The aim was to identify the pressure at which SiS2 (I-42d) has a minimum direct gap of 3.25 eV, within 0.02 eV. To this end, PBEsol calculations were carried out with GPAW 26.7.0. Prior to these calculations, all structures were relaxed at the HSE06 level. The available settings are restricted to 0, 1.5, 3 and 6 GPa.

A value of 3.31 eV resulted from the initial run at 0 GPa. The first run sat at the edge of the available settings and exceeded the target. The search therefore moved inward to 3 GPa, where the result was 3.01 eV. The target lies between the results at 0 GPa and 3 GPa, so 1.5 GPa was chosen next. It gave 3.26 eV. With this value, the target is reproduced within the tolerance, and the search was terminated. Exactly 3.25 eV would be reached at approximately 1.56 GPa, as estimated by interpolation between the runs.